**Identifying, among crystals that contain nitrogen, a crystal of given maximum zone-centre phonon frequency without LO shift**

Which of 13 crystals that contain nitrogen has a maximum zone-centre phonon frequency without LO shift of 1018.7 cm⁻¹, within 20.0 cm⁻¹, is determined by calculating the maximum zone-centre phonon frequency without LO shift of one candidate at a time with PBE+D3 in CP2K 2026.2. Earlier calculations give the following values of mean nearest-neighbour distance for the candidates.

| candidate | mean nearest-neighbour distance (Å) |
|---|---|
| GaAlN2 (P3m1) | 1.913 |
| B2PN (P-4m2) | 1.734 |
| AlBSbN (P-6m2) | 2.010 |
| ZnSiN2 (R3m) | 1.783 |
| InN (wurtzite) | 2.182 |
| Al2Ga3Sb3N2 (Imm2) | 2.179 |
| AlIn2AsN2 (P3m1) | 2.115 |
| AlBAsN (P-6m2) | 1.879 |
| AlBPN (P-6m2) | 1.823 |
| CdSnN2 (P-4m2) | 2.153 |
| GaInAsN (P3m1) | 2.156 |
| Cu4HN (P-43m) | 1.665 |
| Li7Cu2N3 (R-3m) | 1.972 |

The selection relies on a trend seen in earlier results for crystals that contain nitrogen: a larger mean nearest-neighbour distance mostly accompanies a lower maximum zone-centre phonon frequency without LO shift.

For the first candidate, Cu4HN, the maximum zone-centre phonon frequency without LO shift comes out as 1344.7 cm⁻¹. As the result lies above the target, GaAlN2 is chosen next for its larger mean nearest-neighbour distance of 1.913 Å. It yields 700.8 cm⁻¹. A linear estimate from the last two results puts the target near a mean nearest-neighbour distance of 1.791 Å. The nearest remaining candidate is ZnSiN2 (1.783 Å), which yields 999.9 cm⁻¹. This lies within the tolerance, which identifies this crystal as the one sought.